## Control of the lattice parameter b of ZnSiO3 (Ibam) by share of Zn replaced by Mg

Using SevenNet with SevenNet-0, we search for the share of Zn replaced by Mg that brings the lattice parameter b of ZnSiO3 (Ibam) to 10.89 Å within 0.01 Å. The accessible settings are restricted to 0, 25, 50, 75 and 100 %.

Starting at 50 % gives 10.93 Å. Since the result is too high and a single run fixes no direction, 75 % is tried next and gives 10.90 Å. This meets the target of 10.89 Å within tolerance, ending the search after two runs.